Choosing among crystals of space group P-6m2 by their elastic constants C11

Which of 8 crystals of space group P-6m2 has an elastic constant C11 of 168 GPa, within 6 GPa? The elastic constant C11 is calculated with MEAM in LAMMPS, one candidate at a time. The volume per atom of the candidates, from earlier calculations, is as follows.

<table>
<tr><th>candidate</th><th>volume per atom (Å³)</th></tr>
<tr><td>FeCo9</td><td>11.12</td></tr>
<tr><td>MnCo3</td><td>11.27</td></tr>
<tr><td>Ti7V</td><td>17.08</td></tr>
<tr><td>Co5Cu</td><td>11.22</td></tr>
<tr><td>CrNi3</td><td>11.21</td></tr>
<tr><td>Al3Co</td><td>14.84</td></tr>
<tr><td>Co5Pd3</td><td>12.61</td></tr>
<tr><td>Fe2CoNi</td><td>11.44</td></tr>
</table>

Among crystals of space group P-6m2, a larger volume per atom mostly goes with a lower elastic constant C11, according to earlier results. We use this to choose the next candidate.

For the first candidate, Co5Cu, the calculation gives 317 GPa.

Too high. A larger volume per atom should help, so the next candidate is Al3Co, with a volume per atom of 14.84 Å³. It gives 171 GPa.

This is the crystal we were looking for, so the search ends here.